The task is to find, among 11 crystals that contain indium, one whose band gap is 2.9 eV within 0.1 eV. Candidates are calculated one by one with PBE0, using VASP. Relaxation of the crystal structures had been carried out with PBEsol before the present calculations.

Each candidate's mean atomic mass is known beforehand and appears in the table below.

| candidate | mean atomic mass (u) |
|---|---|
| In2SbAs (P-4m2) | 106.6 |
| AlInAs2 (F-43m) | 72.9 |
| Sr2TaInO6 (Fm-3m) | 56.7 |
| Ga4InP5 (R3m) | 54.9 |
| GaInCu2O4 (P-3m1) | 47.0 |
| Al2In3P4N (R3m) | 53.6 |
| InCuO2 (R-3m) | 52.6 |
| InP (zinc blende) | 72.9 |
| GaInCu2S4 (I-4) | 55.0 |
| Ga2InP3 (P3m1) | 57.9 |
| ScInCu2O4 (P-3m1) | 43.9 |

In the search that follows, one guide is the trend seen earlier for crystals that contain indium: where the mean atomic mass is higher, the band gap is mostly smaller.

The first candidate is InCuO2, whose band gap comes out at 2.5 eV. The result lies below the target. The next candidate therefore has a lower mean atomic mass, namely GaInCu2O4 at 47.0 u, and gives 2.7 eV. Below the target as it is, this result calls for a crystal with a lower mean atomic mass. The choice falls on ScInCu2O4, with 43.9 u, which gives 2.9 eV. Since this falls within the tolerance, the search is complete and this crystal is the answer.